# Biaxial strain in the (0001) plane and the strain normal to the plane of TaGaGeC (P3m1): locating a target value

The task is to find the biaxial strain in the (0001) plane at which TaGaGeC (P3m1) has a strain normal to the plane of -1.505 %. A deviation of 0.100 % is allowed. Each run is a calculation with PBE, done in GPAW. A calculation is possible at -2, -1, +1 and +2 %, but at no other setting.

Start with +1 %. The calculation returns -0.748 %. We have a value that is too high. It is known that a crystal that is stretched in a plane usually gets thinner across it. This points to +2 % as the next setting. That run gives -1.542 %. That is within the tolerance, and no further run is needed.